Matching a target band gap within a set of crystals of space group I-4

The task is to identify, among 12 crystals of space group I-4, a crystal whose band gap equals 2.460 eV within 0.100 eV. Calculations are performed with LDA in FLEUR for one candidate at a time. The crystal structures were taken from an earlier relaxation with PBE. To guide the search, we use the mean atomic mass, which is known for each candidate and is shown below.

| candidate | mean atomic mass (u) |
|---|---|
| SnCO4 | 32.5 |
| Al2CuAgS4 | 44.2 |
| In2CuAgSe4 | 89.6 |
| GaInCu2Se4 | 78.4 |
| SiGeO4 | 27.5 |
| Zn4TeSe2S | 72.4 |
| ZnAl2Se4 | 62.2 |
| GaInCu2S4 | 55.0 |
| ScAl2InN4 | 33.7 |
| AlGaAg2Te4 | 102.9 |
| BeCdSi2P4 | 37.7 |
| BaSrZrHfO6 | 59.1 |

In earlier results for crystals of space group I-4, those with a higher mean atomic mass have mostly shown a smaller band gap, and the selection of candidates relies on this.

For Zn4TeSe2S, with which the search opens, the result is 0.915 eV. Since the result lies below the target, we turn to a crystal with a lower mean atomic mass, namely Al2CuAgS4 at 44.2 u. It gives 1.438 eV. The result is below the target, so we continue with SiGeO4, a candidate with a lower mean atomic mass (27.5 u), and obtain 4.465 eV. By a straight line through the last two results, the target lies near a mean atomic mass of 38.6 u. BeCdSi2P4 comes closest among the rest (37.7 u) and gives 1.264 eV. From the last two results on a straight line, the target lies at about 33.9 u in mean atomic mass. The run on ScAl2InN4 (33.7 u) gives 2.420 eV. The crystal therefore matches the target within the tolerance and is the one the search was looking for.